For GaInTe2 (I4/mcm), a volume per atom of 27.982 Å³ is wanted, within 0.200 Å³. The pressure that gives it is found from r2SCAN+rVV10 calculations in the unnamed plane-wave code. Only the settings 0, 1, 2 and 4 GPa are available for runs.

The search is started at 1 GPa. The result is 28.796 Å³.

2 GPa is chosen next. The reason is that the current value is too high and pressure lowers the volume per atom. The run at 2 GPa gives 27.997 Å³.

The tolerance is met, so no further runs are needed.